## Finding the strain along [11-20] under uniaxial stress that gives WMoS4 (P-6m2) a chosen density

Runs with PBE+D3(BJ) in VASP 6.6.1 are used to find the strain along [11-20] under uniaxial stress that brings the density of WMoS4 (P-6m2) to 6.552 g/cm³, within 0.008 g/cm³. The choice is limited to -2, -1, 0, +1 and +2 %, since runs are possible only there.

A first run at 0 % yields 6.512 g/cm³.

So far the result is too low, and stretching a crystal usually lowers its density. The search therefore continues with -1 %, giving 6.556 g/cm³.

That lies close enough to the target of 6.552 g/cm³, and the search stops here.